The question is this. At which biaxial strain in the (110) plane does the density of InCuSe2 (I-42d) reach 5.72 g/cm³, within 0.01 g/cm³? Calculations with r2SCAN+rVV10 in the unnamed code will answer it. Only the settings 0, +0.8, +1.6 and +2.4 % can be computed. Values between them are not available.

A first calculation at 0 % yields 5.77 g/cm³. The current value is too high. We recall that stretching a crystal usually lowers its density. This points to +1.6 % as the next setting, and the calculation gives 5.67 g/cm³.

A linear estimate from the last two results points to about +0.80 %. We take the closest setting, +0.8 %, and obtain 5.72 g/cm³. The result is close enough to 5.72 g/cm³. The search is complete after three runs.

The runs described so far are gathered in the table below, in their original order.

| strain (%) | density (g/cm³) |
|---|---|
| 0 | 5.77 |
| 1.6 | 5.67 |
| 0.8 | 5.72 |